Screening crystals of space group I-4 that contain selenium for a set value of band gap

Among 13 crystals of space group I-4 that contain selenium, one is sought whose band gap equals 2.57 eV to within 0.08 eV. Candidates are calculated one by one with GLLB-SC in GPAW 26.7.0. The structures used here are those obtained by relaxation with r2SCAN.

The candidates and their known mean atomic masses are listed here.

```
candidate,mean atomic mass (u)
Ga2HgSe4,93.70
CaGa2Se4,70.77
GaInCdSe4,87.55
TiSnSe4,80.41
Ga2CdSe4,81.11
InCuGeSe4,80.98
ZnIn2Se4,87.27
ZnGa2Se4,74.39
ZrSnSe4,87.64
Al2CdSe4,68.89
SiSnSe4,77.11
In2CdSe4,93.99
GeSnSe4,84.54
```

The choice is guided by earlier results for crystals of space group I-4 that contain selenium. In these, a higher mean atomic mass mostly accompanies a smaller band gap. For the first candidate, ZnIn2Se4, the calculated band gap is 2.03 eV. The result falls short of the target. The next candidate should have a lower mean atomic mass, and Ga2CdSe4, at 81.11 u, is chosen. It yields 2.55 eV. The result matches the target of 2.57 eV within the tolerance. This crystal is the one looked for.